For 10 crystals of four elements, the question is which one has an effective electron mass of 0.099 mₑ within 0.020 mₑ. Runs use PBEsol with VASP 6.6.1, one crystal at a time.

The table lists the band gap of every candidate, taken from earlier calculations.

\begin{tabular}{lrr}
\hline
candidate & structure & band gap (eV) \\
\hline
Li2SnPbI6 & P4/mmm & 0.479 \\
AlGaInAs3 & Cm & 0.516 \\
Ba3SrSn2O8 & Cm & 2.783 \\
Ba2ZrTiO6 & Amm2 & 2.705 \\
ScGaAsP & R3m & 0.693 \\
K2Na2HCl3 & I4/mmm & 3.834 \\
YSc2InN4 & C2/m & 0.857 \\
CuTeCN & P6\_3mc & 1.393 \\
HfSiSn2O8 & Immm & 2.040 \\
BaTaSbO6 & P312 & 2.706 \\
\hline
\end{tabular}

Within crystals of four elements, earlier data link a larger band gap with a larger effective electron mass in most cases. This guides the choice, and the rule is not applied beyond crystals of four elements.

The first candidate is BaTaSbO6, with an effective electron mass of 0.554 mₑ. Above target, so a smaller band gap is needed. CuTeCN, at 1.393 eV, gives 0.668 mₑ. CuTeCN goes against the expected trend and lands further from the target. The band gap alone does not decide, and the search goes on. The next candidate, Li2SnPbI6, has a smaller band gap of 0.479 eV and gives 0.093 mₑ. This crystal is the one that was looked for. No further candidates are checked.